Which of 12 crystals of space group Pm-3m that contain fluorine has a Debye temperature of 258.99 K, within 10.00 K? We answer this by calculating the Debye temperature of one candidate after another with PBEsol in VASP 6.6.1.

The volume per atom of each candidate is known from earlier calculations and is listed below.

<table>
<tr><th>candidate</th><th>volume per atom (Å³)</th></tr>
<tr><td>Cd3PbF8</td><td>14.0</td></tr>
<tr><td>RbK3F4</td><td>19.7</td></tr>
<tr><td>Rb3KF4</td><td>21.3</td></tr>
<tr><td>Rb4ClF3</td><td>26.4</td></tr>
<tr><td>Ba3SrF8</td><td>18.4</td></tr>
<tr><td>Ca3CdF8</td><td>13.3</td></tr>
<tr><td>Na4IF3</td><td>19.8</td></tr>
<tr><td>Na4I3F</td><td>29.5</td></tr>
<tr><td>Cs4Cl3F</td><td>38.4</td></tr>
<tr><td>Na4H3F</td><td>13.3</td></tr>
<tr><td>Cs3KF4</td><td>25.0</td></tr>
<tr><td>CaCd3F8</td><td>13.2</td></tr>
</table>

Earlier results for crystals of space group Pm-3m that contain fluorine link a larger volume per atom to a lower Debye temperature in most cases, and the candidates are chosen accordingly. For Na4H3F, the first candidate, the Debye temperature comes out as 493.26 K. To lower the result, we select Na4I3F, with a larger volume per atom of 29.5 Å³. Its value is 183.16 K. A straight line through the last two results puts the target at a volume per atom of about 25.5 Å³. Of the remaining candidates, Cs3KF4 comes nearest (25.0 Å³), and it gives 189.69 K. This is below the target, so a crystal with a smaller volume per atom is next: Na4IF3, with 19.8 Å³. It gives 284.83 K. Drawing a straight line through the last two points gives a volume per atom of about 21.2 Å³ for the target. Rb3KF4, with 21.3 Å³, is the nearest of those left and gives 245.86 K. The results indicate that the wanted crystal should have a volume per atom between 19.8 Å³ and 21.3 Å³, in line with the rule used to select candidates. None of the candidates not yet computed lies in this range. The closest value obtained was 245.86 K, for Rb3KF4, with 258.99 K as the target. The search comprised five runs in total.